The question here is which of 10 crystals with the Heusler structure that contain gold has a lattice parameter a of 6.069 Å, to within 0.040 Å. We calculate the lattice parameter a for one candidate at a time with MACE-MPA-0 in MACE.

Below, each candidate is listed with its known mean atomic mass.

```
candidate	mean atomic mass (u)
TiNi2Au	90.56
Zn2AuPd	108.54
ScGa2Au	95.34
Ni2AuSn	108.27
AlCu2Au	87.76
TmInAu2	169.42
MnAlAu2	118.97
LaAu2Sn	162.89
Ni2AuSb	109.03
YTlAu2	171.81
```

In earlier work on crystals with the Heusler structure that contain gold, the lattice parameter a has generally been larger where the mean atomic mass is higher, so we pick candidates with that in mind.

The first candidate is MnAlAu2, and its lattice parameter a comes out as 6.390 Å.

This is above the target, so we move to a crystal with a lower mean atomic mass, namely ScGa2Au (95.34 u), which gives 6.623 Å.

Contrary to the rule of thumb, ScGa2Au takes us further from the target. The mean atomic mass evidently does not decide everything, and we carry on. Since the value is too high, a crystal with a lower mean atomic mass comes next. That is AlCu2Au, at 87.76 u, and it yields 6.091 Å.

That makes this the crystal we were after, and the search is complete.